Searching crystals of space group Pm for a chosen maximum zone-centre phonon frequency without LO shift

Which of 11 crystals of space group Pm has a maximum zone-centre phonon frequency without LO shift of 375.57 cm⁻¹, within 20.00 cm⁻¹? The maximum zone-centre phonon frequency without LO shift is calculated with PET-MAD-S 1.6 in UPET, one candidate at a time. The following table shows the bulk modulus of each candidate. These values come from earlier calculations.

```
candidate,bulk modulus (GPa)
In2BSb2As,56.69
HfTi3Si2Ge2,130.50
Ti2PtIrSi4,147.19
Pd2Te2SeS,52.01
TiNb5W2C4,226.81
TiVSiGe,132.45
Al2Ga4SbP5,71.85
In2CuAg5,83.22
NbMo3C2N2,292.95
TaSbO5,194.03
Ga3BiN4,144.60
```

In earlier results for crystals of space group Pm, those with a higher bulk modulus mostly had a higher maximum zone-centre phonon frequency without LO shift. This rule shapes which candidate comes next.

The search opens with Ti2PtIrSi4. Its maximum zone-centre phonon frequency without LO shift is 475.29 cm⁻¹. The result is too high. The next pick is TiVSiGe, with a lower bulk modulus of 132.45 GPa. It returns 369.48 cm⁻¹. It lies within the tolerance, so this is the crystal that was sought. The search took two runs.